# Screening crystals of three elements for a target volume per atom

Task: among 10 crystals of three elements, find one with a volume per atom of 19.0 Å³, within 0.5 Å³. Method: PBE. Program: VASP. One candidate per run.

Known mean atomic mass of the candidates:

```
candidate            mean atomic mass (u)
LiNi6Sn4 (R-3m)                        76
Cr3GaN (Pm-3m)                         48
VAuTe2 (P-3m1)                        126
MgCd4O5 (R-3m)                         55
Au2PdPt (P2/m)                        174
YAlN2 (Cm)                             36
AlIn3O6 (R-3)                          47
Er3Fe7C2 (P6_3/mmc)                    76
Ho2Ga3Co (P6_3/mmc)                   100
Eu2CdHg (Heusler)                     154
```

For crystals of three elements, earlier results link mean atomic mass and volume per atom. A higher mean atomic mass mostly comes with a larger volume per atom. The choice below follows this. Start with MgCd4O5. The run gives 12.9 Å³. Too low. So the next candidate has a higher mean atomic mass. This is Ho2Ga3Co, at 100 u. Result: 18.1 Å³. The last result is too low, so the search moves to a higher mean atomic mass. VAuTe2 (126 u) gives 23.9 Å³. Result: no match found. The target was 19.0 Å³. The search rule and the completed runs place the expected mean atomic mass between 100 u and 126 u. None of the remaining candidates falls in that interval. Closest value: 18.1 Å³, for Ho2Ga3Co.